The aim is to find the pressure at which SrSnS3 (Amm2) has a lattice parameter b of 7.566 Å, to within 0.007 Å. Calculations were carried out with PBE in CP2K 2026.2. The available settings are limited to 0, 1.5, 3 and 4.5 GPa.

A first calculation at 0 GPa gives a value of 7.616 Å. So far the value is too high. It is known that pressure usually shortens the lattice parameters. The search therefore continues with 3 GPa, and the result is 7.514 Å. A straight line through the last two runs reaches the target at about 1.5 GPa. The nearest available setting, 1.5 GPa, gives 7.562 Å. This result is close enough to the target, within the stated tolerance, and the search ends at this point.